### The minimum direct gap across crystals that contain nitrogen: a search for a set value

The task is to find which of 11 crystals that contain nitrogen has a minimum direct gap of 3.1 eV, within 0.1 eV. The minimum direct gap is calculated for one candidate at a time with PBE+D3(BJ) in GPAW 26.7.0. The crystal structures had been relaxed beforehand with PBE.

The following table lists the mean atomic mass, already known, for each candidate.

| candidate | structure | mean atomic mass (u) |
|---|---|---|
| Li6Br3N | Fm-3m | 29.5 |
| Ge2SiN4 | Imma | 32.8 |
| MgSiN2 | I-42d | 20.1 |
| MgSiN2 | R-3m | 20.1 |
| Al2GaIn3N6 | Cm | 46.0 |
| GaN | zinc blende | 41.9 |
| Ga5InN6 | R3 | 45.6 |
| SiGePbN4 | Pm | 52.0 |
| Al5Ga3N8 | P-4 | 28.5 |
| SiGe3N4O2 | P1 | 33.4 |
| Al2Ga3InN6 | P3m1 | 38.5 |

Within crystals that contain nitrogen, earlier results associate a higher mean atomic mass mostly with a smaller minimum direct gap, which guides the choice. For the first candidate, Ga5InN6, the minimum direct gap comes out as 1.3 eV. This is below the target, so a crystal with a lower mean atomic mass is taken next: Ge2SiN4, with a mean atomic mass of 32.8 u. It gives 2.3 eV. As the result lies below the target, Al5Ga3N8 is chosen next for its lower mean atomic mass of 28.5 u. It yields 3.1 eV. This meets the target within the tolerance, and the crystal sought is thus identified.